Finding a target band gap among crystals that contain indium

Which of 8 crystals that contain indium has a band gap of 6.153 eV, within 0.200 eV? I calculated the band gap with PBE0 in VASP 6.6.1, one candidate at a time. The structures used here were relaxed beforehand with LDA. Below, each candidate is listed with its known mean atomic mass.

```
candidate,mean atomic mass (u)
AlIn3B2N6 (P31m),39.76
Cs2In2Br3F3 (R3m),79.22
GaIn2P3 (Cc),65.38
GaInAs2 (P-4m2),83.60
ScAlGaInO6 (R3),35.25
Al2InBP4 (Pm),37.94
ScAl2InO6 (R3),30.97
Ga2InAs3 (Imm2),79.84
```

For crystals that contain indium, earlier results indicate that a higher mean atomic mass mostly goes with a smaller value of band gap, and I chose the candidates with this in mind.

For the first candidate, ScAlGaInO6, the band gap is 5.794 eV. The result lies below the target, so the next candidate was ScAl2InO6, with a lower mean atomic mass of 30.97 u. Its result is 6.114 eV. This crystal is the one I was looking for.